This section seeks the share of Ni replaced by Al at which Ni (fcc) attains a mean nearest-neighbour distance of 2.849 Å, to within 0.020 Å, using PBE as implemented in VASP. Calculations are available only at 0, 25, 75 and 100 %, so the answer can be given only in terms of these settings.

The first setting tried is 25 %, which gives 2.522 Å. The result falls short of the target, and because one run gives no indication of direction, a second run at 0 % is needed. It returns 2.487 Å. The change took the result further from the target, so the next calculation is made on the other side, at 75 %, and returns 2.719 Å. Continuing in the same direction, since the last step did not go far enough, the next run at 100 % gives 2.858 Å. No further calculation is required, as this result already lies within the tolerance. Between the runs already made, the value of exactly 2.849 Å would be reached at roughly 98.4 %, according to an interpolation.